Which biaxial strain in the (001) plane gives Fe3C (Pnma) a maximum atomic spin moment of 1.89 μB, within 0.01 μB? To find out, we calculate the maximum atomic spin moment with revPBE in SIESTA 5.4.2 at several settings. The crystal structures used here had been relaxed beforehand with PBEsol. Only the settings -2.4, -1.6, -0.8 and 0 % are open to calculation, and no values in between can be tried.

At 0 %, the starting point, the result is 1.99 μB. Starting at an end of the range gave a value that was too high. That leaves a single direction to search in, and the next choice is −1.6 %. It yields 1.92 μB. A straight line through the last two runs reaches the target at about −2.29 %. The nearest setting available is −2.4 %, which gives 1.89 μB. That is close enough to the target of 1.89 μB, so we stop.